A density of 9.3 g/cm³, within 0.2 g/cm³, is the target of this search among 11 crystals that contain titanium. For each candidate, the density is obtained from a separate rSCAN calculation in VASP. Known values of the mean atomic mass for the candidates are collected in the table below.

```
candidate	structure	mean atomic mass (u)
TiSi2GeO8	P3m1	25.39
ZrTiPb2O6	P4/mmm	64.95
TiNb	CsCl type	70.39
Sr2ZrTiO6	P4mm	41.03
TiNbN2	C2/m	42.20
TiWO4	I-4m2	49.28
Ti4PdPt3SiSn3	R3m	105.61
TiC	zinc blende	29.94
TiTaSi4	C2/m	56.86
TiPdTe4	P-3m1	110.78
Ti2InN	R3m	56.14
```

Candidates are selected using a trend found in earlier results for crystals that contain titanium: those with a higher mean atomic mass mostly have a higher density.

The calculation of ZrTiPb2O6 is carried out first and gives 8.2 g/cm³. A higher mean atomic mass is sought in the next candidate because the last result lies below the target. This leads to TiNb, with 70.39 u, which gives 6.7 g/cm³. Contrary to expectation, TiNb gives a value further from the target. This indicates that the mean atomic mass is not all that counts, and further candidates are considered. A higher mean atomic mass is sought in the next candidate because the last result lies below the target. This leads to Ti4PdPt3SiSn3, with 105.61 u, which gives 9.3 g/cm³. Since 9.3 g/cm³, obtained for Ti4PdPt3SiSn3, is within the accepted tolerance, Ti4PdPt3SiSn3 is taken as the result of the search.